The effective electron mass of 13 crystals of two elements is calculated one by one with PBEsol in VASP 6.6.1 until one comes to 0.251 mₑ within 0.020 mₑ. The crystal structures were relaxed beforehand with PBE.

Earlier calculations provide the minimum direct gap for all candidates, as shown here.

| candidate | minimum direct gap (eV) |
|---|---|
| BeF2 (P3_121) | 8.329 |
| Si3N4 (P31c) | 4.573 |
| GeO2 (P4_12_12) | 3.040 |
| Ga2O3 (C2/m) | 1.956 |
| ZnS (P6_3mc) | 1.899 |
| HfO2 (P2_1/c) | 3.975 |
| SnC (P6_3mc) | 0.663 |
| MgS (P6_3mc) | 3.206 |
| MgTe (wurtzite) | 2.255 |
| SiO2 (C222_1) | 5.442 |
| Si13Ge3 (Pm) | 0.589 |
| GaN (wurtzite) | 1.673 |
| SiO2 (P4_12_12) | 5.483 |

Among crystals of two elements, a larger minimum direct gap has mostly gone with a larger effective electron mass in earlier results. The choice of the next candidate relies on this, within crystals of two elements only.

HfO2 comes first and gives 1.443 mₑ.

Too high: the search moves to a smaller minimum direct gap, choosing Si13Ge3 (0.589 eV). The result is 0.264 mₑ.

The search stops here, since this crystal meets the target. Total: two runs.